## Finding the strain along [001] under uniaxial stress that gives Sr2TiSnO6 (I4/m) the wanted band gap

At what strain along [001] under uniaxial stress does the band gap of Sr2TiSnO6 (I4/m) come to 2.549 eV, within 0.007 eV? This is settled by calculations with CP2K using PBE. Because runs can be performed only at 0, +1, +2 and +3 %, the discussion that follows is confined to these settings.

A calculation at 0 % provides the starting value of 2.604 eV. A value that is too high at the very end of the range leaves only the settings on one side to be tried, and the search accordingly moved to +2 %, where the result was 2.535 eV. The target lies between the results at 0 % and +2 %, so the next run is made at +1 %, in between, and gives 2.568 eV. The search ended without a suitable setting. The target of 2.549 eV lies between the results for +1 % and +2 %, which are neighbours among the available settings, but neither falls within the tolerance. The closer of the two is +2 %, with 2.535 eV, and a straight line between the two results reaches the target at about +1.6 %.